At which pressure does SrCeCuO4 (I4mm) have a mean nearest-neighbour distance of 2.0636 Å, within 0.0020 Å? To find out, we run SevenNet-0 calculations in SevenNet 0.13.0 at several settings. Here the available settings are 0, 5, 10 and 15 GPa, and results exist for no others.

The search opens with a run at 0 GPa, which gives 2.0772 Å. The result up to now is too high. It is known that pressure usually brings the atoms closer together, so the setting should be changed in that sense, and we therefore try 10 GPa, obtaining 2.0525 Å.

On a straight line through the last two points, the target lies at about 5.5 GPa. The closest setting we can use is 5 GPa, and there the result is 2.0634 Å. This is within the tolerance, so the search ends here after three runs.

For reference, all of these runs are collected in the following table in the order they were made.

| pressure (GPa) | mean nearest-neighbour distance (Å) |
|---|---|
| 0 | 2.0772 |
| 10 | 2.0525 |
| 5 | 2.0634 |